The question addressed by these PBEsol calculations in CP2K is at which biaxial strain in the (001) plane the mean nearest-neighbour distance of HfTiPb2O6 (P4mm) equals 2.055 Å, within a tolerance of 0.002 Å. Only the settings -2, -1, 0, +1 and +2 % were available for the runs.

Starting from −2 %, the first result is 2.037 Å.
At this point the result is too low. It is known that stretching a crystal usually moves its atoms apart. This points the search toward −1 %, where the value is 2.047 Å.
According to a straight line through the previous two runs, the target lies at about −0.2 %. At 0 %, the setting closest to this, the calculation gives 2.056 Å.
The value is close enough to the target, and the search ends after three runs.